### KNbO3 (cubic perovskite): adjusting the biaxial strain in the (001) plane to match a given density

In this exercise we ask at which biaxial strain in the (001) plane the density of KNbO3 (cubic perovskite) reaches 4.633 g/cm³, within 0.010 g/cm³. We answer it with PET-MAD-S 1.6+D3(BJ) calculations in UPET 0.3.1. Only the settings 0, +1, +2 and +3 % are open to us, so we work with these.

At 0 %, the first calculation gives 4.708 g/cm³.

So far the result is too high. Here it helps that stretching a crystal usually lowers its density. Following that, we move to +1 %, which gives 4.634 g/cm³.

That is close enough to the target of 4.633 g/cm³, and we can stop.